### Tuning the density of LaFe3Si2 (P6/mmm) through the biaxial strain in the (0001) plane

The question was what biaxial strain in the (0001) plane brings the density of LaFe3Si2 (P6/mmm) to 6.580 g/cm³, give or take 0.020 g/cm³. I searched for the answer with PBE in VASP. Runs are possible only at -2.4, -1.2, 0, +1.2 and +2.4 %.

My first run, at 0 %, gave 6.676 g/cm³. The value so far was too high. Since stretching a crystal usually lowers its density, I knew which side to go to, and the next run at +1.2 % gave 6.585 g/cm³. That meets the target: at +1.2 % the value is 6.585 g/cm³. It took two runs in all.